Finding the shear strain between [001] and [100] at which CoPtSiGe (Pmc2_1) reaches a target mean nearest-neighbour distance

In this protocol the shear strain between [001] and [100] is varied until the mean nearest-neighbour distance of CoPtSiGe (Pmc2_1), calculated with r2SCAN in the unnamed code, matches 2.343 Å within 0.001 Å. Only the settings 0, +1.8, +3.6 and +5.4 % are admissible in the runs, which means that the search proceeds over these values alone.

The first run, at 0 %, gives 2.348 Å. The extreme setting used in the first run produced a value that was too high, which leaves only one side of the range open. The run with +1.8 % follows and gives 2.343 Å. With this value inside the tolerance, the search is complete after two runs.